# Finding the biaxial strain in the (001) plane that gives Pb4Te2SeS (Pmm2) a chosen density

The aim is to find the biaxial strain in the (001) plane at which Pb4Te2SeS (Pmm2) has a density of 7.92 g/cm³, within 0.02 g/cm³. The runs use PBE in Quantum ESPRESSO. Calculations are available only at -1.6, -0.8, 0, +0.8 and +1.6 %.

At 0 %, the first result is 7.75 g/cm³.
So far the value was too low. The search moved to -0.8 % because stretching a crystal usually lowers its density. This run gave 7.83 g/cm³.
A straight line through the last two runs reaches the target at about -1.70 %. The nearest available setting is -1.6 %. It gives 7.91 g/cm³.
This is close enough to the target. The search took three runs in all.